The density of In4SbAsP2 (P-4m2) is to be brought to 5.40 g/cm³ (tolerance 0.03 g/cm³) by varying the pressure. Each run uses PBEsol in GPAW. Only the following settings are open for runs: 0, 2, 4, 6 and 8 GPa.

Run 1, at 0 GPa, gives 5.31 g/cm³. The value is too low. Pressure raises the density, so the search moves to 2 GPa, which gives 5.48 g/cm³. The target 5.40 g/cm³ falls between the results of the neighbouring settings 0 GPa and 2 GPa. Neither is within tolerance. Best available: 2 GPa, 5.48 g/cm³. By linear interpolation the target would be reached near 1.1 GPa.